The question is at which pressure the lattice parameter a of NiRuSi2 (P4/mmm) comes to 2.937 Å, within 0.002 Å. The runs use PET-OMat-S in UPET. The available settings are 0, 1.5, 3 and 6 GPa. No other setting can be run.

The search starts at 0 GPa. The result is 2.947 Å. Result so far: too high. From physics, pressure usually shortens the lattice parameters. The search therefore continues with 3 GPa, which gives 2.932 Å.

From the last two runs, a straight line puts the target at about 2.0 GPa. At 1.5 GPa, the closest setting, the run gives 2.940 Å. Settings 1.5 GPa and 3 GPa are neighbours. Their results bracket 2.937 Å, but neither lies within the tolerance. No setting in between is available. Best result: 1.5 GPa, with 2.940 Å. Estimate from a straight line: about 2.1 GPa.